We searched 10 point defects in crystals that contain germanium for a substitution energy of 2.2 eV (tolerance 0.1 eV), calculating one candidate after another with PET-OMat-S+D3(BJ) in UPET. The table gives the change in volume per atom of each candidate, taken from earlier calculations.

```
candidate   crystal structure                                                             defect  change in volume (%)
MgZnGeO4                 Imma                                         Cu-doped, cell of 28 atoms                  -0.3
Zn2GeSnN4                  Pc                                         Sb-doped, cell of 32 atoms                   2.2
GeC7                    P-43m                                          B-doped, cell of 64 atoms                  -2.3
Zr2SiGeO8                 I-4                                         Hf-doped, cell of 48 atoms                  -0.2
Ru4Si3Ge                   R3                                         Mn-doped, cell of 32 atoms                  -0.6
SiGe3N4O2                  P1                                          S-doped, cell of 30 atoms                   2.7
SiGe                     P3m1                                         Sn-doped, cell of 36 atoms                   1.4
Co4Si3Ge                   R3                                         Sn-doped, cell of 32 atoms                   2.0
MgGa2GeN4                Pmm2  In-doped, +2% biaxial strain in the (001) plane, cell of 32 atoms                   2.1
MgZnGeSnO6                 R3                                         Cd-doped, cell of 40 atoms                   2.5
```

Earlier results for point defects in crystals that contain germanium suggest that the substitution energy is mostly higher where the change in volume per atom is larger, and the search uses this as a guide. We began with Cd-doped MgZnGeSnO6, which gives 4.0 eV. The value is too high, so the next candidate, Sn-doped SiGe, has a smaller change in volume per atom (1.4 %). It yields 0.4 eV. From the last two runs, a linear estimate points to a change in volume per atom of about 2.0 %. Sn-doped Co4Si3Ge, with 2.0 %, is closest among the rest and yields 1.3 eV. Since the value falls short, we chose Sb-doped Zn2GeSnN4, with a larger change in volume per atom of 2.2 %, and obtained 2.1 eV. So this is the one, and the search is complete after four runs.